The question here is at which share of Ge replaced by Si the formation energy of Ti2TaPd3Ge3 (Amm2) reaches −0.7487 eV/atom, within 0.0080 eV/atom, and we answer it with SevenNet-0 calculations in SevenNet 0.13.0. The calculations can only be carried out at 0, 33.3, 66.7 and 100 %, so the answer has to come from among these settings.

At 33.3 %, the first calculation yields −0.6790 eV/atom. Because the result is too high and the trend is not yet known, a second calculation follows at 100 %, with −0.7886 eV/atom.

From a straight line through the previous two points, the target should lie at roughly 76 %. Running at the nearest setting, 66.7 %, gives −0.7437 eV/atom. This meets the tolerance, and the search is finished.